## The volume per atom of BaSrZr2O6 (Pmm2) as a function of strain along [010] under uniaxial stress

At which strain along [010] under uniaxial stress does the volume per atom of BaSrZr2O6 (Pmm2) come to 15.07 Å³, to within 0.01 Å³? This question is addressed through MACE-MPA-0 calculations carried out in MACE 0.3.16. Runs are possible at -1.5, -1, -0.5 and 0 % and at no other settings.

The initial run was made at 0 % and produced 15.14 Å³.

It is established that stretching a crystal usually gives it more volume. Given that the value so far is too high, the next setting to examine is -1 %, and its result is 15.06 Å³. This value agrees with the target of 15.07 Å³ within the tolerance, and the search ends here.